This section looks for the strain along [001] under uniaxial stress at which the transverse strain of TaAl3 (I4/mmm) comes to -0.299 % (to within 0.030 %). The calculations use vdW-DF-C09 in SIESTA 5.4.2. Only the settings -2, -1, +1 and +2 % are available for calculation.

Starting at -2 %, we obtain 0.349 %. As things stand the result is too high. We know that a crystal that is stretched in one direction usually shrinks across it, and this points towards -1 %. That setting gives 0.171 %.

From the last two runs, a linear estimate places the target near +1.6 %. The run at +2 %, the nearest available, yields -0.294 %. The value lies inside the tolerance, so the search finishes with three runs.